Solution sheet: biaxial strain in the (11-20) plane and the mean nearest-neighbour distance of SiC (R3m)

At which biaxial strain in the (11-20) plane does the mean nearest-neighbour distance of SiC (R3m) reach 1.9188 Å, within 0.0030 Å? Calculations with MACE-MPA-0 in MACE answer this. The available settings are -3, -1.5, 0, +1.5 and +3 %, and no others.

Start at +1.5 %. The result is 1.9082 Å.

The current value is too low. Physics tells us that stretching a crystal usually moves its atoms apart. This points to +3 %, which gives 1.9168 Å.

The value lies within the tolerance, so we stop.